Which of 13 crystals that contain sulfur has a minimum direct gap of 1.46 eV, within 0.08 eV? We calculate the minimum direct gap for one candidate at a time with PBE in Quantum ESPRESSO. The table below collects the formation energy of the candidates from earlier calculations.

```
candidate         formation energy (eV/atom)
Cd3Se2S (P3m1)                       -0.6190
Cd2SO4 (P2/c)                        -1.1533
Li2SO4 (P2_1/c)                      -1.9125
Y4CdAs4S (R3m)                       -0.9551
ZnPb4Te3S2 (Cm)                      -0.3950
Zn2Cd3S5 (R3m)                       -0.6822
AlGa2InS6 (R3)                       -0.6226
MgPb4Se4S (I4mm)                     -0.6601
Y2Se2S (P-6m2)                       -1.7284
BeCdSeS (P3m1)                       -0.5787
BaTiSO2 (Pm)                         -2.5378
TiSnS4 (I-4m2)                       -0.6488
HfTiS4 (P-4m2)                       -1.1251
```

The search draws on earlier results for crystals that contain sulfur, which show that a higher formation energy mostly comes with a smaller minimum direct gap. For the first candidate, Li2SO4, the calculation yields a minimum direct gap of 6.09 eV. Too high, so we turn to ZnPb4Te3S2, whose formation energy of -0.3950 eV/atom is higher. It gives 1.26 eV. The last two results suggest, by a linear estimate, a formation energy of about -0.4578 eV/atom, so the next candidate is BeCdSeS (-0.5787 eV/atom). Its result is 1.01 eV. The result for BeCdSeS increases the distance to the target, against expectation from its formation energy. The search proceeds with other candidates. To bring the result up toward the target, we choose a lower formation energy: MgPb4Se4S with -0.6601 eV/atom, giving 0.74 eV. With MgPb4Se4S, the result moves the wrong way despite the rule of thumb. Other factors besides the formation energy matter, and the search goes on. Since the value is too low, the next choice is Y4CdAs4S, with a lower formation energy of -0.9551 eV/atom. The calculation returns 1.47 eV. The search therefore ends with this crystal as the one sought.